For Zn3HgTe4 (P3m1), the aim is to locate the biaxial strain in the (11-20) plane at which the volume per atom equals 30.741 Å³ within 0.080 Å³. The runs below were done with PET-MAD-S 1.6 in UPET 0.3.1. For this question the available runs cover -1.5, 0, +1.5 and +3 % only.

The first run, at 0 %, gives 30.185 Å³. So far the result is too low. It is known that stretching a crystal usually gives it more volume, so +3 % is the natural next step, and it gives 31.349 Å³.

Taking a straight line through the previous two runs, the target falls at about +1.4 %, and the closest setting that can be used, +1.5 %, produces 30.752 Å³. This meets the target of 30.741 Å³ within the tolerance, and the search is complete.

Below, the same runs are set out one per row, following the order in which they were made.

\begin{tabular}{lr}
\hline
strain (\%) & volume per atom (Å³) \\
\hline
0 & 30.185 \\
3 & 31.349 \\
1.5 & 30.752 \\
\hline
\end{tabular}